## Finding the thickness of a film with (11-20) faces that gives NbN (WC type) a target density of states near the Fermi level

For NbN (WC type), the thickness of a film with (11-20) faces is varied until the density of states near the Fermi level reaches 0.642 states/eV per atom within 0.009 states/eV per atom. All runs use optB88-vdW in CP2K. Before these calculations, all structures had been relaxed with r2SCAN. Only the settings 5.9, 7.3, 8.8 and 10.3 Å are supported for runs.

The initial run is made at 10.3 Å and gives 0.472 states/eV per atom. With the first run at an end of the range and its value too low, only one direction is left to explore. The workflow continues with 8.8 Å: 0.572 states/eV per atom. The last step was in the right direction but short of the target. The run at 7.3 Å yields 0.576 states/eV per atom. The direction was right, the step too small. Continuing to 5.9 Å gives 0.647 states/eV per atom. This is within the tolerance of the target, and the search ends after four runs.

The following table records every run in the sequence in which it was carried out.

```
thickness (Å)  DOS within 0.2 eV of the Fermi level (states/eV per atom)
10.3                                                               0.472
8.8                                                                0.572
7.3                                                                0.576
5.9                                                                0.647
```